Finding a given elastic constant C44 among crystals that contain cadmium

Goal: an elastic constant C44 of 42.80 GPa, within 3.00 GPa, among 14 crystals that contain cadmium. Method MACE-MPA-0+D3(BJ), program MACE 0.3.16, one crystal per run.

Known values of volume per atom from previous calculations, per candidate:

```
candidate           volume per atom (Å³)
AlCd2AgTe4 (I-42m)                  32.6
CdTe (wurtzite)                     35.1
Cd2SiGeN4 (I-4)                     12.5
ZrCdAu6S6 (R3)                      23.2
ScInCdO4 (R3m)                      13.9
CdTe (P3_221)                       30.7
LiAlCd2Te4 (I-42m)                  31.9
CdHgTeSe (P3m1)                     32.3
Zn2Cd2TeSe3 (R3m)                   27.2
CdTe (zinc blende)                  35.1
CdPbSeS (R3m)                       24.1
Zn2Al2CdO6 (R3m)                    11.3
Sc2CdSnO6 (P-6m2)                   13.3
Sc4ZnCdO8 (F-43m)                   12.5
```

Previous results for crystals that contain cadmium: larger volume per atom, mostly lower elastic constant C44. Used to order the candidates. First candidate: ScInCdO4. Elastic constant C44: 20.23 GPa. This is too low, so the next candidate has a smaller volume per atom: Cd2SiGeN4, with 12.5 Å³. It gives 99.00 GPa. Above target. The next candidate, Sc2CdSnO6, has a larger volume per atom of 13.3 Å³ and returns 43.11 GPa. Accepted as the crystal looked for. Total: three runs.